Among 13 crystals that contain zirconium, one with a density of states near the Fermi level of 0.539 states/eV per atom within 0.030 states/eV per atom is sought. Candidates are calculated one after another using LDA in Elk. The calculations start from structures that had already been relaxed with r2SCAN.

The table below lists the candidates together with their known mean atomic mass.

| candidate | mean atomic mass (u) |
|---|---|
| ZrTiN2 (P4/mmm) | 41.8 |
| ZrRuSi (P-62m) | 73.5 |
| ZrS2 (fluorite) | 51.8 |
| ZrTaW (Imma) | 152.0 |
| Zr2N (CdI2 type) | 65.5 |
| ZrHf (WC type) | 134.9 |
| ZrHf2WC4 (C2/m) | 85.0 |
| ZrZn (CsCl type) | 78.3 |
| ZrTiN2 (R-3m) | 41.8 |
| Zr2Rh (I4/mcm) | 95.1 |
| ZrVCN (R3m) | 42.0 |
| ZrTiS4 (R-3m) | 44.6 |
| ZrTaSi2 (P4/mmm) | 82.1 |

The choice of candidates rests on a trend seen in earlier results for crystals that contain zirconium, where a higher mean atomic mass mostly comes with a higher density of states near the Fermi level.

The initial calculation, for ZrTiS4, yields 0.452 states/eV per atom.

This is too low, so a crystal with a higher mean atomic mass is taken next: ZrS2, whose mean atomic mass is 51.8 u. It gives 0.216 states/eV per atom.

The result for ZrS2 moved away from the target, contrary to the rule of thumb, so the mean atomic mass does not determine the outcome alone. The search continues. Since the result is too low, ZrTaSi2 is chosen next for its higher mean atomic mass (82.1 u). Its calculation yields 0.552 states/eV per atom.

The result matches the target of 0.539 states/eV per atom within the tolerance, so this is the crystal that was looked for.